Matching a required surface energy within films that contain zirconium

The search covers 11 films that contain zirconium, and ends when a candidate with a surface energy of 0.71 J/m², within 0.08 J/m², is found. Each LDA calculation is done in Quantum ESPRESSO.

Each candidate's mean nearest-neighbour distance is already known from earlier work and is given in the table below.

| candidate | crystal structure | film | mean nearest-neighbour distance (Å) |
|---|---|---|---|
| ZrHfO4(010) | Pc | 15.0 Å | 2.0486 |
| ZrTi4N5(110) | I4/mmm | 6.4 Å | 2.0366 |
| ZrO2(010) | P2_1/c | 5.2 Å | 1.9647 |
| ZrTiO4(010) | Pc | 14.8 Å | 1.9007 |
| Zr2AlC(11-20) | P6_3/mmc | 4.9 Å | 2.3012 |
| ZrTiN2(10-10) | R-3m | 5.3 Å | 1.9728 |
| ZrTiN(100) | Pmn2_1 | 7.8 Å | 2.0359 |
| ZrPbS3(010) | Pnma | 7.4 Å | 2.4499 |
| ZrTiSi4(010) | Pmmn | 7.2 Å | 2.4654 |
| ZrS(001) | P4/nmm | 5.4 Å | 2.5680 |
| ZrN(10-10) | NiAs type | 8.2 Å | 2.2096 |

Earlier results for films that contain zirconium show that those with a larger mean nearest-neighbour distance mostly have a lower surface energy, which guides the choice of candidate.

The first calculation, for ZrHfO4(010), gives a surface energy of 2.17 J/m². The result exceeds the target, so a crystal with a larger mean nearest-neighbour distance is needed. ZrPbS3(010), with 2.4499 Å, gives 0.66 J/m². This is the crystal being sought, so the search ends here.